This section finds, by PBEsol calculations in VASP 6.6.1, the pressure at which the Poisson's ratio of AlAs (zinc blende) comes within 0.001 of 0.289. Calculations are available only at 0, 0.5, 1, 1.5 and 2 GPa.

An initial calculation at 0 GPa gives 0.270. The value from the first run, taken at the outermost setting, was too low. This left one side of the range open, and 0.5 GPa was tried next, with the result 0.275.

By a linear estimate from the two latest runs, the target lies at about 1.90 GPa. The run is made at 2 GPa, the nearest possible setting, and gives 0.290. This satisfies the tolerance for the target value 0.289, and the search ends after three runs.